We sought which of 14 crystals that contain tantalum has a formation energy of -0.3962 eV/atom, within 0.0500 eV/atom, calculating the formation energy one candidate at a time with PET-MAD-S 1.6 in UPET. The mean atomic mass of each candidate, which was already known, is listed in the following table.

| candidate | structure | mean atomic mass (u) |
|---|---|---|
| TaNbN2 | P321 | 75.5 |
| ZrTa4W3C8 | R3m | 91.4 |
| TaWMoP3 | Cm | 92.3 |
| Sr2Ta2GaIr4 | C2/m | 152.9 |
| Ta2AsP | Cm | 116.9 |
| TaRu2 | P6_422 | 127.7 |
| Ta3V7Si6 | P-62m | 66.7 |
| Hf2TaNbC4 | P4/mmm | 84.9 |
| Ta3V2C5 | Immm | 70.5 |
| Zr4HfTa2N7 | C2/m | 71.7 |
| Zr2Ta | P3m1 | 121.1 |
| TaMo5 | P2/m | 110.1 |
| Ti2Ta2Si3Ge | Pmmm | 76.8 |
| TaAs | P-62m | 127.9 |

In earlier results for crystals that contain tantalum, crystals with a higher mean atomic mass mostly had a higher formation energy as well, which guides the selection here.

1. The first candidate is TaNbN2, with a calculated formation energy of -1.3022 eV/atom.
2. Since the result falls short of the target, we moved to a higher mean atomic mass and calculated Zr2Ta (121.1 u), obtaining 0.1418 eV/atom.
3. On a linear estimate, the target should be met at a mean atomic mass near 104.1 u. TaMo5, with a mean atomic mass of 110.1 u, is the nearest of the remaining crystals and gives -0.0560 eV/atom.
4. On a linear estimate from the two most recent results, the target corresponds to a mean atomic mass near 91.2 u. The closest remaining candidate is ZrTa4W3C8, at 91.4 u. Its result is -0.4122 eV/atom.

As this value agrees with -0.3962 eV/atom within the tolerance, this is the crystal sought, and the search ends here.